### Worked exercise: setting the strain normal to the plane of BaTiO3 (cubic perovskite) through the biaxial strain in the (001) plane

Using rigid-ion Morse in LAMMPS 22 Jul 2025, we searched for the biaxial strain in the (001) plane at which the strain normal to the plane of BaTiO3 (cubic perovskite) equalled -1.6 % within 0.2 %. Runs could be carried out only at -1.6, -0.8, +0.8 and +1.6 %, so the search was restricted to these settings.

We began at -0.8 % and obtained 0.9 %. The result so far was too high. Since a crystal that is stretched in a plane usually gets thinner across it, the next run used +1.6 %, which gave -1.7 %. This was within the tolerance of the target, and the search ended after two runs.